### Searching films that contain aluminium for a chosen minimum direct gap

We have 12 films that contain aluminium. We want one with a minimum direct gap of 1.34 eV, give or take 0.09 eV. Each candidate is calculated separately with PBEsol in GPAW. For each candidate, the mean nearest-neighbour distance has been calculated before. These values are collected below.

```
candidate	crystal structure	film	mean nearest-neighbour distance (Å)
Al2GaAs3(11-20)	P3m1	6.0 Å	2.45
Al4GaSb5(010)	Imm2	10.9 Å	2.65
AlN(11-20)	wurtzite	9.3 Å	1.85
Li2AlAuAs2(11-20)	R3m	8.5 Å	2.50
AlAs(110)	zinc blende	12.1 Å	2.45
Al2BiAs(11-20)	P3m1	4.2 Å	2.49
Al2InP3(100)	I-4m2	7.9 Å	2.38
TaAlO4(100)	C2/m	17.4 Å	1.87
Al2CS(11-20)	R3m	6.9 Å	2.00
LiAlS2(11-20)	P3m1	11.3 Å	2.23
SrAl2Si2(11-20)	P-3m1	8.4 Å	2.60
Al2SiO5(001)	Cmcm	4.5 Å	1.75
```

The mean nearest-neighbour distance is a good guide here. For films that contain aluminium, earlier results show that a larger mean nearest-neighbour distance mostly means a smaller minimum direct gap. We choose candidates with this in mind.

First we calculate Al2BiAs(11-20). The result is 1.58 eV. The value lies above the target. The next candidate should have a larger mean nearest-neighbour distance. SrAl2Si2(11-20) has 2.60 Å, and it gives 0.78 eV. A linear estimate from the last two results places the target near a mean nearest-neighbour distance of 2.52 Å. The closest remaining candidate is Li2AlAuAs2(11-20), at 2.50 Å, giving 0.88 eV. This search ends without finding the wanted crystal. The results so far narrow the mean nearest-neighbour distance down to a range. The search rule narrows it in the same way. That range runs from 2.49 Å to 2.50 Å. No untried candidate has a mean nearest-neighbour distance inside it. The closest we came was Al2BiAs(11-20), at 1.58 eV.